# Finding the share of Se replaced by S at which Zn2TeSe (P3m1) reached a chosen lattice parameter c

Using PBEsol in the unnamed code, we searched for the share of Se replaced by S at which the lattice parameter c of Zn2TeSe (P3m1) came to 6.76 Å, within 0.01 Å. Calculations could be done only for the settings 0, 33.3, 66.7 and 100 %, and no values between or beyond these were available.

I started at 66.7 %, which gave 6.69 Å. The value was below the target. Since one run could not show the direction, a second run was made at 100 %, which gave 6.64 Å. A linear estimate based on the last two runs gave about 20 %. The run at the nearest available setting, 33.3 %, gave 6.74 Å. The change went the right way but fell short of the target, so I went further, to 0 %. It gave 6.79 Å. The search ended without a suitable setting. The target of 6.76 Å lay between the results for 0 % and 33.3 %, which are neighbouring settings, but neither result was within the tolerance. The closer one was 33.3 %, with 6.74 Å, and a straight line between the two results reached the target at about 20 %.

The table below gives every run that was made, in the order in which it was done.

| share replaced (%) | c (Å) |
|---|---|
| 66.7 | 6.69 |
| 100 | 6.64 |
| 33.3 | 6.74 |
| 0 | 6.79 |